**Which biaxial strain in the (001) plane gives the target volume per atom for ZrHfTiRuN4 (P2/m)**

Using CP2K with PBEsol, I looked for the biaxial strain in the (001) plane at which the volume per atom of ZrHfTiRuN4 (P2/m) came to 10.64 Å³, allowing a deviation of 0.02 Å³. The set of settings open to calculation was 0, +1.5, +3 and +4.5 %, and nothing else.

The starting point was 0 %, and the run there gave 10.50 Å³. The result so far was too low, and stretching a crystal usually gives it more volume. That pointed to +1.5 % as the next setting, which gave 10.65 Å³. That met the target: at +1.5 % the value was 10.65 Å³, against 10.64 Å³, after two runs in total. By interpolation between the runs, the value of exactly 10.64 Å³ corresponded to roughly +1.40 %.